Which of 9 crystals of space group Pm has a formation energy of -0.333 eV/atom, within 0.070 eV/atom? The formation energy is calculated with MACE-MPA-0 in MACE, one candidate at a time. The table below lists the mean nearest-neighbour distance of every candidate, taken from earlier calculations.

<table>
<tr><th>candidate</th><th>mean nearest-neighbour distance (Å)</th></tr>
<tr><td>Al2Ga2Sb3P</td><td>2.5335</td></tr>
<tr><td>MgZn3O4</td><td>1.9948</td></tr>
<tr><td>TiNiPt2Si4</td><td>2.4262</td></tr>
<tr><td>ScAl2InN4</td><td>1.9588</td></tr>
<tr><td>Ga3In3As4P2</td><td>2.4917</td></tr>
<tr><td>Co2Ni2Si3Ge</td><td>2.2908</td></tr>
<tr><td>Fe3CoNi6Pt2</td><td>2.5266</td></tr>
<tr><td>Al4SbAs2P</td><td>2.4526</td></tr>
<tr><td>Mg2Sc2AlGaO8</td><td>1.9595</td></tr>
</table>

The choice is guided by earlier results for crystals of space group Pm, in which a larger mean nearest-neighbour distance mostly comes with a higher formation energy.

For the first candidate, Fe3CoNi6Pt2, the calculation gives -0.095 eV/atom.

To bring the value down, we pick a crystal whose mean nearest-neighbour distance is smaller: Al4SbAs2P, at 2.4526 Å. The result is -0.412 eV/atom.

A linear estimate based on the last two results points to a mean nearest-neighbour distance of about 2.4710 Å. We take Ga3In3As4P2, whose mean nearest-neighbour distance of 2.4917 Å is closest among those left, and get -0.286 eV/atom.

No further crystals need to be checked, since this one is within the tolerance of the target.